The question was at which biaxial strain in the (001) plane the in-plane stress of SiO2 (rutile) would reach 5.7 GPa, within 1.0 GPa. Calculations with revPBE+D3(BJ) in CP2K were used to answer it. No settings other than -2, -1, +1 and +2 % could be used for the runs.

The search began at −2 %, where the value came out at −12.1 GPa.

Because more stretching needs more tensile stress, and the value up to this point was too low, +1 % was taken as the next setting. It yielded 5.0 GPa. This result met the target of 5.7 GPa within the tolerance, which ended the search after two runs.